For CrBrO (single layer), which share of Br replaced by Cl brings the lattice parameter a to 3.21 Å, within 0.01 Å? We calculate it with r2SCAN, using the unnamed plane-wave code. The settings we can actually compute are 0, 25, 50, 75 and 100 %, and no others.

Run one, at 0 %: 3.29 Å. The first run used an end of the available range and gave a value above the target. Only settings on one side remain, so 25 % is run next. It gives 3.27 Å. From the last two runs, a straight line gives about 100 %. Closest available is 100 %, which gives 3.19 Å. The linear estimate from the last two runs is about 81 %. The nearest setting we can use is 75 %: 3.21 Å. This is close enough to 3.21 Å, within the tolerance. The search ends after four runs.

The following table puts the runs described above side by side, in the sequence they were made.

| share replaced (%) | a (Å) |
|---|---|
| 0 | 3.29 |
| 25 | 3.27 |
| 100 | 3.19 |
| 75 | 3.21 |